Locating a prescribed minimum direct gap within films with (100) faces

This section searches 10 films with (100) faces for a minimum direct gap of 3.59 eV, with a tolerance of 0.10 eV. The calculations use PBEsol in Quantum ESPRESSO 7.5 and proceed candidate by candidate.

Earlier calculations give the mean nearest-neighbour distance of every candidate. These values are collected in the following table.

<table>
<tr><th>candidate</th><th>crystal structure</th><th>film</th><th>mean nearest-neighbour distance (Å)</th></tr>
<tr><td>YScO3(100)</td><td>C2/m</td><td>11.6 Å</td><td>2.113</td></tr>
<tr><td>BaCa2As2(100)</td><td>Cmc2_1</td><td>9.3 Å</td><td>2.898</td></tr>
<tr><td>ZrO2(100)</td><td>P4_2/mnm</td><td>9.7 Å</td><td>2.007</td></tr>
<tr><td>LiSiNO(100)</td><td>Pca2_1</td><td>7.8 Å</td><td>1.689</td></tr>
<tr><td>Al6SbAsP4(100)</td><td>–</td><td>8 Å, Sb at the surface</td><td>2.363</td></tr>
<tr><td>Sc3InN4(100)</td><td>I4/mmm</td><td>9.0 Å</td><td>2.188</td></tr>
<tr><td>Sr2TiSnO6(100)</td><td>I4/m</td><td>5.6 Å</td><td>2.002</td></tr>
<tr><td>Ga2In3SbAs4(100)</td><td>Imm2</td><td>4.2 Å</td><td>2.511</td></tr>
<tr><td>Cd4HgTe5(100)</td><td>Imm2</td><td>9.2 Å</td><td>2.772</td></tr>
<tr><td>MgZnCdO3(100)</td><td>Imm2</td><td>5.0 Å</td><td>1.953</td></tr>
</table>

Among films with (100) faces, a larger mean nearest-neighbour distance has in earlier results mostly gone together with a smaller minimum direct gap. The search draws on this tendency.

For MgZnCdO3(100), the first candidate, the calculation yields 1.15 eV.

The result falls short of the target. We therefore turn to LiSiNO(100), whose mean nearest-neighbour distance of 1.689 Å is smaller. Its value is 3.60 eV.

With this result the target is met within the tolerance. This crystal is the answer, and the search took two runs.